# Biaxial strain in the (001) plane as a route to a target density in CoNi4Si10 (Immm)

At which biaxial strain in the (001) plane does the density of CoNi4Si10 (Immm) reach 4.84 g/cm³, within 0.01 g/cm³? Calculations with PET-OMat-S in UPET 0.3.1 answer this. Runs could be performed at -2.4, -1.2, 0, +1.2 and +2.4 % and at no other settings.

Starting at -2.4 %, the value obtained is 4.96 g/cm³.

The value so far was too high. Since stretching a crystal usually lowers its density, the next run moved to 0 %, which gave 4.84 g/cm³.

Since this is within the tolerance of the target value, the search was complete after two runs.